Among 14 crystals that contain calcium, which one has a longitudinal speed of sound of 5.189 km/s, within 0.080 km/s? Calculations with PBEsol in VASP 6.6.1 check one candidate at a time.

The candidates and their known mean atomic mass are listed here.

| candidate | mean atomic mass (u) |
|---|---|
| Ca2BrN (R-3m) | 43.52 |
| CaIr2 (cubic Laves) | 141.51 |
| CaTa2O6 (P-31m) | 55.33 |
| Sr2CaBi2 (P-3m1) | 126.66 |
| CaY2TeSe3 (Pm) | 83.20 |
| CaMg2CdS4 (Cm) | 41.17 |
| Ca2CdPd2 (Immm) | 81.08 |
| Ca4ZnCdN4 (Cmmm) | 39.41 |
| Ca3VSe4 (Pm-3m) | 60.88 |
| K2CaH4 (I4/mmm) | 17.47 |
| CaPb3F8 (Pm-3m) | 67.81 |
| CaMg2C3N6 (C2/m) | 17.40 |
| CaPbO3 (R-3) | 59.05 |
| CaHf2PbO6 (P4/mmm) | 70.03 |

The rule for crystals that contain calcium is simple. A higher mean atomic mass mostly comes with a lower longitudinal speed of sound. So mean atomic mass guides the search.

Start with Ca3VSe4. The result is 4.973 km/s.

That is too low. So a crystal with a lower mean atomic mass is next: CaPbO3, with 59.05 u. It gives 5.057 km/s.

Too low. Next is CaTa2O6, whose mean atomic mass is lower (55.33 u). The result is 5.117 km/s.

This crystal matches the target. The search ends.